# Finding the shear strain between [110] and [001] at which LaAlO3 (I4/mcm) reached the effective electron mass we wanted

What we set out to find was the shear strain between [110] and [001] that brought the effective electron mass of LaAlO3 (I4/mcm) to 0.656 mₑ within 0.004 mₑ, using PW91 calculations in SIESTA 5.4.2. We did not relax the structures in these runs. That had been done beforehand with r2SCAN. Only the settings 0, +1.5, +3 and +4.5 % are admissible for the calculations.

We opened with a run at 0 %. It returned 0.561 mₑ. That first run, at the outermost setting, gave a value that was too low. Nothing lay past it, so we went the other way to +1.5 %, and the result was 0.639 mₑ.

The last change helped but fell short, so the next run went further, at +4.5 %, and gave 0.668 mₑ. From the last two runs, a linear estimate gave about +3.3 %. We could not run exactly there, so we took +3 % and got 0.657 mₑ. That landed within the tolerance, which ended the search.